Calculations with MACE 0.3.16 at the MACE-MPA-0 level are used to find the biaxial strain in the (001) plane at which TaCrO4 (Cmmm) has a maximum zone-centre phonon frequency without LO shift of 865.2 cm⁻¹ ± 4.0 cm⁻¹. The data set contains runs at -3, -2, -1 and 0 % and at no other settings.

Run 1: 0 %, result 793.0 cm⁻¹. After the first run, at a boundary setting, the value fell short of the target. The search continues on the one remaining side with -2 %, which yields 840.2 cm⁻¹. Fitting a straight line to the last two results puts the target near -3.1 %. The run at -3 %, the closest available setting, gives 864.2 cm⁻¹. That lies within the tolerance, so no further runs are made.

For reference, the complete list of runs follows, ordered by time of execution.

| strain (%) | max. phonon at Γ, no LO shift (cm⁻¹) |
|---|---|
| 0 | 793.0 |
| -2 | 840.2 |
| -3 | 864.2 |